Using VASP at the rev-vdW-DF2 level, I search for the biaxial strain in the (010) plane that brings the in-plane stress of TiCl2F2 (Cmmm) to 1.566 GPa, with a tolerance of 0.200 GPa. I could only run calculations at -1, -0.5, +0.5 and +1 %, so the answer is restricted to these settings.

The initial run at +0.5 % gives a value of 0.786 GPa.

At this point my result was too low. It is known that more stretching needs more tensile stress, so the next setting I chose was +1 %, and it yielded 1.526 GPa. This matches the target of 1.566 GPa within the tolerance, so I stopped the search after two runs.